Finding a crystal of chosen effective electron mass among crystals that contain nitrogen

The aim is to find, among 9 crystals that contain nitrogen, one with an effective electron mass of 0.505 mₑ, to within 0.040 mₑ. The effective electron mass is calculated with WC in Quantum ESPRESSO 7.5, one candidate at a time.

Earlier calculations give the following band gap for each candidate.

| candidate | band gap (eV) |
|---|---|
| ScInN2 (P4/mmm) | 0.49 |
| Al2PN (Pmc2_1) | 0.48 |
| SiGeC4N8 (P-43m) | 4.38 |
| AgNO3 (R3m) | 1.44 |
| CuCSN (P6_3mc) | 1.85 |
| ZnSiN2 (P3m1) | 0.69 |
| B2PN (P-4m2) | 0.33 |
| NaN3 (R-3m) | 4.03 |
| B2PN (Pmc2_1) | 0.77 |

Earlier results suggest that, within crystals that contain nitrogen, the effective electron mass is mostly larger where the band gap is larger. This informs the next choice.

A first calculation, for AgNO3, gives 0.802 mₑ. The last result is too high, so a crystal with a smaller band gap comes next: Al2PN, at 0.48 eV. It gives 0.242 mₑ. A straight line through the last two results puts the target at a band gap of about 0.93 eV. Of those left, B2PN (Pmc2_1) comes nearest (0.77 eV) and gives 0.377 mₑ. Search closed without a match. On the results so far and the rule guiding the search, the wanted crystal should have a band gap between 0.77 eV and 1.44 eV, but none of the untried candidates falls within that range. The nearest result was that of B2PN (Pmc2_1), at 0.377 mₑ.